Which of 8 crystals of four elements has a maximum atomic spin moment of 2.172 μB, within 0.050 μB? We calculate the maximum atomic spin moment one candidate at a time with PBE in SIESTA 5.4.2. All crystal structures used here come from an earlier relaxation with PBE+D3(BJ). Earlier calculations give the density of states near the Fermi level of each candidate, listed below.

| candidate | DOS within 0.2 eV of the Fermi level (states/eV per atom) |
|---|---|
| NbVSe2S2 (P3m1) | 0.606 |
| CrMoGe2Te6 (R3) | 0.342 |
| VPd2Te4Se2 (P3m1) | 0.597 |
| ReMoSe2S2 (P-6m2) | 0.510 |
| VSnSe3S (Pm) | 0.513 |
| TiVSe3S (Pm) | 0.500 |
| HfVSe3S (Pm) | 0.459 |
| ZrVSe2S2 (P-3m1) | 0.422 |

Earlier results for crystals of four elements show that those with a higher density of states near the Fermi level mostly have a smaller maximum atomic spin moment. This guides the choice of candidates.

The first candidate is TiVSe3S, with a maximum atomic spin moment of 0.986 μB.

With the result too low, we turn to CrMoGe2Te6, which has a lower density of states near the Fermi level (0.342 states/eV per atom). Result: 3.090 μB.

A straight line through the last two results puts the target at a density of states near the Fermi level of about 0.411 states/eV per atom. Of the candidates left, ZrVSe2S2 comes nearest with 0.422 states/eV per atom, and it gives 1.313 μB.

The search ends without a match. Going by the results so far and the rule that guided the search, the wanted crystal should have a density of states near the Fermi level between 0.342 states/eV per atom and 0.422 states/eV per atom, but none of the untried candidates falls in that range. The closest result came from ZrVSe2S2, at 1.313 μB.